Screening crystals that contain aluminium for a chosen value of the mean nearest-neighbour distance

To find which of 11 crystals that contain aluminium reaches a mean nearest-neighbour distance of 2.477 Å within 0.030 Å, the candidates are calculated one by one with LDA in CP2K.

Already known for all candidates, the mean atomic mass is collected in the table below.

| candidate | structure | mean atomic mass (u) |
|---|---|---|
| Al4GaInP6 | P3m1 | 40 |
| Y2ScAlO6 | R-3 | 35 |
| Al2GaCu3O6 | C2/m | 34 |
| Al4SbAs2P | R3m | 51 |
| AlCuO2 | P4mm | 31 |
| AlAgO2 | P6_3/mmc | 42 |
| AlGa3O6 | R3 | 33 |
| Al2InBP4 | P3m1 | 38 |
| AlInSbAs | P3m1 | 85 |
| Al2GaInSb4 | Cm | 91 |
| Al3GaO6 | R-3 | 25 |

Within crystals that contain aluminium, earlier results show that the mean nearest-neighbour distance is mostly larger where the mean atomic mass is higher. This tendency guides the selection. With Al2GaCu3O6 as the first candidate, the result is 1.863 Å. Too low a result points to a higher mean atomic mass, and Al2GaInSb4, at 91 u, is calculated next, yielding 2.648 Å. Linear estimation from the last two results gives a mean atomic mass of about 79 u. Of the remaining crystals, AlInSbAs, at 85 u, lies nearest, and it yields 2.538 Å. To bring the value down, the next candidate is Al4SbAs2P, whose mean atomic mass is lower at 51 u. The result is 2.433 Å. Taken together, the four runs narrow the expected mean atomic mass of the wanted crystal to the range between 51 u and 85 u, with 2.477 Å as the aim. None of the candidates not yet tried lies in that range, so the search stops here. The closest value obtained was 2.433 Å, for Al4SbAs2P.